# A search of crystals of space group P4mm for a given density of states near the Fermi level

The question in this section is which of 8 crystals of space group P4mm has a density of states near the Fermi level of 0.428 states/eV per atom, to within 0.010 states/eV per atom. The density of states near the Fermi level was calculated one candidate at a time with WC in Quantum ESPRESSO 7.5. The crystal structures had already been relaxed with r2SCAN before these calculations were done. For each candidate, the known mean atomic mass is shown in the table below.

| candidate | mean atomic mass (u) |
|---|---|
| TiTaV2Ge2 | 79.3 |
| Ba2VBiN4 | 73.8 |
| ZrTaV2Ge2 | 86.6 |
| HfTaV2Ge2 | 101.1 |
| NbCr2MoN2 | 53.5 |
| NbSnPb2O6 | 72.2 |
| Ba2VPN4 | 51.6 |
| TaV2MoGe2 | 87.3 |

For crystals of space group P4mm, earlier results suggest that a higher mean atomic mass usually goes with a higher density of states near the Fermi level. This trend helped to decide which candidate to try next.

The search started with TaV2MoGe2, giving a density of states near the Fermi level of 0.763 states/eV per atom. Since the result is too high, I moved to NbCr2MoN2, whose mean atomic mass is lower at 53.5 u, and this gives 0.421 states/eV per atom. This is within the tolerance, so this crystal is the one that was being looked for.